## Locating the strain along [0001] under uniaxial stress that yields a desired band gap for CrAgS2 (R3m)

We determine the strain along [0001] under uniaxial stress at which CrAgS2 (R3m) attains a band gap of 1.21 eV to within 0.01 eV, using r2SCAN in GPAW. The accessible settings are restricted to -2, -1, 0, +1 and +2 %.

A first calculation at -2 % returns 1.24 eV. The first run used a setting at one end of the available range and gave a value above the target, so only settings on one side remain. The next run, at 0 %, gives 1.20 eV. No further adjustment is required, as this result meets the tolerance. Exactly 1.21 eV would follow at approximately -0.50 %, by interpolation between runs.